On the share of Ta replaced by Nb required for a specified mean nearest-neighbour distance in TaC (rock salt)

At which share of Ta replaced by Nb does the mean nearest-neighbour distance of TaC (rock salt) come to 2.2312 Å, within a tolerance of 0.0005 Å? Calculations with r2SCAN, carried out in the unnamed code, are used to answer this. Runs were possible at 0, 25, 50, 75 and 100 % only, and the discussion below is confined to these settings.

The search begins at 100 %, where the result is 2.2408 Å. An extreme setting was chosen for the first run, and the result exceeds the target. Consequently the search is confined to one side of the range. The next run, at 50 %, returns 2.2357 Å. From the last two runs, a linear estimate gives about 6 %. Of the available settings, 0 % lies closest, and it yields 2.2310 Å. As this value is within the tolerance of the target, the search is concluded, having required three runs in total.